### Target elastic constant C13 in crystals of three elements

This search looks for an elastic constant C13 of 60.7 GPa, within 7.0 GPa, among 10 crystals of three elements. Each candidate is calculated in turn, using PET-OMAD-S in UPET. Earlier calculations give the volume per atom of every candidate. The values are listed below.

| candidate | structure | volume per atom (Å³) |
|---|---|---|
| Zr5CN4 | R-3m | 12.0 |
| Ti4NbN5 | R-3m | 9.5 |
| Al10WMo | P312 | 15.1 |
| MgHfBi2 | R-3m | 26.6 |
| In3Sb2As | I-4m2 | 32.4 |
| CuAgSn | I4/mmm | 17.5 |
| La6MgGa | P4/mmm | 30.1 |
| TaNb2C3 | P-3m1 | 11.0 |
| ZrSiC2 | R3m | 13.2 |
| GaIn6Sb7 | R3m | 33.8 |

Earlier results for crystals of three elements show that those with a larger volume per atom mostly have a lower elastic constant C13. This guides the choice.

1. The first candidate is Ti4NbN5. Its elastic constant C13 comes out as 206.3 GPa.
2. Too high. We pick a candidate with a larger volume per atom, La6MgGa (30.1 Å³). The result is 25.6 GPa.
3. A linear estimate from the last two results gives a volume per atom of about 26.1 Å³. The closest remaining candidate is MgHfBi2, at 26.6 Å³. The result is 49.0 GPa.
4. The result is below the target. Next is CuAgSn, whose volume per atom is smaller, at 17.5 Å³. It gives 73.2 GPa.

No crystal was found. The volume per atom of the wanted crystal is expected to lie between 17.5 Å³ and 26.6 Å³, given the results and the rule that guided the search. None of the remaining candidates falls there. The nearest value came from MgHfBi2: 49.0 GPa. The search used four runs in total.